The question here concerns Al2O3 (R-3c): what biaxial strain in the (0001) plane brings its volume per atom to 8.455 Å³, give or take 0.009 Å³? Calculations with rigid-ion Morse, carried out in LAMMPS, provide the answer. In answering it, we can draw only on calculations at -0.5, 0, +0.5 and +1 %, the settings at which runs are possible.

The search opens with a run at 0 %, and the result is 8.337 Å³. The result up to this point is too low. It is known that stretching a crystal usually gives it more volume, so the setting has to be shifted accordingly, and with +1 % the calculation gives 8.454 Å³. This lies within the tolerance of the target, so the search ends here.